This search looks for the pressure at which the volume per atom of Al2Fe4Co (R-3m) equals 10.69 Å³, to within 0.01 Å³. All runs are done with LDA in Quantum ESPRESSO. Runs can only be done at 0, 2, 4 and 6 GPa.

The first run, at 0 GPa, gives 10.78 Å³. The current result is too high, and pressure lowers the volume per atom. The search therefore continues with 4 GPa, which gives 10.60 Å³. A straight line through the last two runs reaches the target at about 2.0 GPa. The nearest available setting is 2 GPa, which gives 10.69 Å³. This is within the tolerance, and the search ends after three runs.